### Locating the biaxial strain in the (001) plane at which SrTiO3 (cubic perovskite) attains a target density

At what biaxial strain in the (001) plane does SrTiO3 (cubic perovskite) attain a density of 4.92 g/cm³, to within 0.01 g/cm³? Calculations with SevenNet-l3i5 in SevenNet 0.13.0 are used to answer this. Within this study, a crystal can be evaluated at 0, +0.8, +1.6 and +2.4 % only.

A first calculation is made at 0 % and returns 4.97 g/cm³.
The result up to this point is too high. Given that stretching a crystal usually lowers its density, the setting +0.8 % is examined next. It gives 4.91 g/cm³.
This value satisfies the tolerance, and the search therefore ends.